We want the volume per atom of SnO2 (P4_2/mnm) to come to 12.603 Å³, give or take 0.030 Å³, by changing the biaxial strain in the (001) plane. Each run is a calculation with rigid-ion Morse in LAMMPS 22 Jul 2025. Only the following settings are available for runs: 0, +1.2, +2.4 and +3.6 %.

The run at 0 % comes first and gives 11.966 Å³. Here stretching a crystal usually gives it more volume. With the value so far too low, that places the next run at +2.4 %, and the result there is 12.377 Å³. The linear estimate from the last two runs is about +3.7 %. The nearest setting we can use is +3.6 %, and it yields 12.596 Å³. This result is close enough to the target of 12.603 Å³, and we stop here after three runs.